Task: find the pressure that gave ScGaIn2N4 (Cm) a mean nearest-neighbour distance of 2.025 Å, to within 0.002 Å. The calculations were done with PET-OMAD-S in UPET 0.3.1. Only 0, 2.5, 5 and 7.5 GPa were open to calculation, so the answer had to be chosen from among these values.

We began at 0 GPa and obtained 2.038 Å. At this stage the value was too high. It is known that pressure usually brings the atoms closer together. The search therefore continued with 5 GPa, and the result was 2.016 Å.

A straight line through the last two runs reached the target at about 3.0 GPa. The nearest available setting was 2.5 GPa, which gave 2.026 Å. With the result inside the tolerance around the target of 2.025 Å, the search finished after three runs.